# The biaxial strain in the (110) plane at which CuPN2 (I-42d) reaches a target mean nearest-neighbour distance

Target: a mean nearest-neighbour distance of 1.729 Å for CuPN2 (I-42d), within 0.001 Å, reached by adjusting the biaxial strain in the (110) plane. Method: r2SCAN+D3(BJ), in the unnamed code. Within this protocol, a run can be made at each of -2.4, -1.6, -0.8 and 0 %, and at no setting outside this list.

At -0.8 %, the starting point, the calculation gives 1.745 Å. So far the result is too high. It is known that stretching a crystal usually moves its atoms apart. The search therefore continues with -1.6 %, and the calculation returns 1.737 Å. Assuming a straight-line dependence through the last two runs, the target would be met at about -2.40 %. At -2.4 %, the nearest available setting, the result is 1.729 Å. This value satisfies the tolerance, so the protocol stops at this point.

All runs of this procedure are summarised in the following table, in chronological order.

| strain (%) | mean nearest-neighbour distance (Å) |
|---|---|
| -0.8 | 1.745 |
| -1.6 | 1.737 |
| -2.4 | 1.729 |